Adjustment of the mean nearest-neighbour distance of W2SeS3 (Pmm2) through the strain along [001] under uniaxial stress

For W2SeS3 (Pmm2), the strain along [001] under uniaxial stress is sought at which a mean nearest-neighbour distance of 2.4276 Å is obtained, with a tolerance of 0.0004 Å. All runs were carried out with GFN1-xTB in tblite. The settings accessible to the calculations are restricted to -1, 0, +1 and +2 %.

The initial run is performed at 0 % and gives 2.4336 Å. The last value was found to be too high. This points to the side of -1 %, because stretching a crystal usually moves its atoms apart, and a value of 2.4275 Å was obtained with that setting. This result meets the target within the tolerance. The search was accordingly concluded, two runs having been made in all.